### A search among elemental crystals for a chosen longitudinal speed of sound

My question here is which of 11 elemental crystals reaches a longitudinal speed of sound of 4.742 km/s, with a tolerance of 0.200 km/s. I answered it by calculating candidates one after another with WC in GPAW 26.7.0. For each candidate I already have the mean nearest-neighbour distance from previous calculations, which the following table lists.

```
candidate      mean nearest-neighbour distance (Å)
Ru (fcc)                                     2.669
Sn (diamond)                                 2.827
Si (P6_3/mmc)                                2.350
Mo (bcc)                                     2.714
Pd (fcc)                                     2.750
Ir (fcc)                                     2.714
Si (diamond)                                 2.355
Hf (fcc)                                     3.133
W (bcc)                                      2.737
C (diamond)                                  1.540
Sc (fcc)                                     3.218
```

For elemental crystals, previous results indicate that the longitudinal speed of sound is mostly lower when the mean nearest-neighbour distance is larger. This tells me which candidate to take next. For Mo, the first candidate, I obtain 6.538 km/s. The result is above the target. Moving to a larger mean nearest-neighbour distance, I took Sn, at 2.827 Å, which gives 3.547 km/s. The straight line through the previous two points meets the target at a mean nearest-neighbour distance near 2.782 Å. I chose Pd, at 2.750 Å, as the nearest remaining candidate and found 4.790 km/s. This is the crystal I was looking for, so the search ends here, after three runs.